**Determination of the pressure that yields a prescribed effective hole mass in HgI (I4/mmm)**

At which pressure does the effective hole mass of HgI (I4/mmm) come to 0.46 mₑ, within 0.01 mₑ? This is determined below with rev-vdW-DF2 in Quantum ESPRESSO 7.5. The settings considered here are restricted to 0, 0.5, 1 and 2 GPa.

An initial run is made at 0 GPa and results in 0.51 mₑ. Since the result at the outermost setting already exceeded the target, only settings on one side were left. The calculation was then repeated with 0.5 GPa, which gave 0.46 mₑ. With this value, the target of 0.46 mₑ is met within the tolerance, so the search was ended after two runs.